Finding the biaxial strain in the (0001) plane that gives Al2O3 (R-3c) a chosen density

At what biaxial strain in the (0001) plane does the density of Al2O3 (R-3c) come to 3.85 g/cm³, within 0.01 g/cm³? I answered this with PBEsol calculations in Quantum ESPRESSO. Because the available runs cover just 0, +0.75, +1.5 and +2.25 %, the question can only be answered to the resolution of these settings.

Starting at 0 % gives a value of 3.94 g/cm³. It is known that stretching a crystal usually lowers its density. As the result up to this point was too high, this pointed towards +1.5 %, which gave 3.85 g/cm³. This lies close enough to the target of 3.85 g/cm³, and the search was therefore stopped after two runs.